We determine, through calculations with MACE-MPA-0+D3(BJ) in MACE 0.3.16, the biaxial strain in the (10-10) plane at which the mean nearest-neighbour distance of Na2BrCl (R-3m) equals 2.8322 Å within 0.0010 Å. Runs were possible at -1, 0, +1 and +2 % and at no other settings, which limits the question to these points.

We begin at 0 %, which yields 2.8512 Å.

The value so far was too high. Because stretching a crystal usually moves its atoms apart, the next run used -1 %, which gave 2.8327 Å. That is close enough to the target of 2.8322 Å, and the search is complete after two runs.